Finding the share of In replaced by Al that gives AgInTe2 (I-42d) a target mean nearest-neighbour distance

For AgInTe2 (I-42d), the share of In replaced by Al giving a mean nearest-neighbour distance of 2.8283 Å within 0.0060 Å is sought through PET-OMat-S calculations in UPET. Runs are available at 0, 25, 50, 75 and 100 % and at no intermediate values.

A first calculation at 50 % returns 2.7235 Å. This is too low, and one run does not indicate the direction, so a second run at 25 % follows. It gives 2.7712 Å.

Moving further in the same direction, we run at 0 % and obtain 2.8251 Å. This lies within the tolerance of the target, so the search ends after three runs.